Picking out a crystal of wanted substitution energy from point defects in crystals that contain magnesium

Among 8 point defects in crystals that contain magnesium, we look for a substitution energy of 1.353 eV within 0.200 eV. Candidates are run one after another with r2SCAN+D3(BJ)-ATM in the unnamed plane-wave code. Earlier calculations give the change in volume per atom of each candidate, listed below.

```
candidate	crystal structure	defect	change in volume (%)
Mg2TaN3	C2/m	Mo-doped, cell of 36 atoms	0.06
MgAlInSe4	I-4	Ge-doped, cell of 56 atoms	0.37
Mg3Cd3Se5S	P3m1	P-doped, cell of 48 atoms	-0.61
MgSiO3	Cmcm	In-doped, cell of 60 atoms	3.54
MgInAg2F7	Imma	Al-doped, cell of 44 atoms	-2.84
MgCu2SiS4	Pmn2_1	B-doped, cell of 32 atoms	-2.28
Mg2Zn2Hg3Te7	Cm	Al-doped, cell of 28 atoms	1.46
MgWO4	P2/c	Ag-doped, cell of 24 atoms	3.49
```

Earlier results for point defects in crystals that contain magnesium show that those with a larger change in volume per atom mostly have a higher substitution energy. This guides the choice of candidates. For Ag-doped MgWO4, the first candidate, the result is 7.005 eV. Too high. Moving to a smaller change in volume per atom, we try Mo-doped Mg2TaN3 (0.06 %) and get 3.128 eV. With the result too high, we turn to P-doped Mg3Cd3Se5S, which has a smaller change in volume per atom (-0.61 %). Result: 2.270 eV. The value lies above the target. Next is B-doped MgCu2SiS4, whose change in volume per atom of -2.28 % is smaller, and it gives 1.355 eV. With this result, the crystal that was looked for is found after four runs.